For ZrHfO4 (Pc), the strain along [010] under uniaxial stress is sought at which the density equals 7.959 g/cm³ within 0.007 g/cm³. All runs use MACE-MPA-0 in MACE. Calculations are available only at the following settings: -2, -1, 0, +1 and +2 %.

The search begins at -1 %, with a result of 8.034 g/cm³. The value so far is too high. Since stretching a crystal usually lowers its density, the next setting is +1 %, on the side this points to. It gives 7.963 g/cm³. With that, the result lies within the tolerance, and the search stops after two runs.